# Finding the pressure that gives Pd4SiGe (Pmmn) the wanted lattice parameter a

We want to find the pressure at which Pd4SiGe (Pmmn) has a lattice parameter a of 4.310 Å, within 0.003 Å. The runs are done with PBE in VASP. Keep in mind that calculations are available only at 0, 2, 4 and 6 GPa, so the answer has to be one of these settings.

Starting at 0 GPa, we find 4.375 Å. So far the result is too high. Recall that pressure usually shortens the lattice parameters. Following that, we try 4 GPa next and obtain 4.330 Å. Fitting a straight line to the last two results suggests 5.8 GPa. Rounding to the nearest available setting, we run 6 GPa and get 4.310 Å. The target is met within the tolerance, and the search is complete.

The following table gathers every run from the steps above, in the order they were made.

| pressure (GPa) | a (Å) |
|---|---|
| 0 | 4.375 |
| 4 | 4.330 |
| 6 | 4.310 |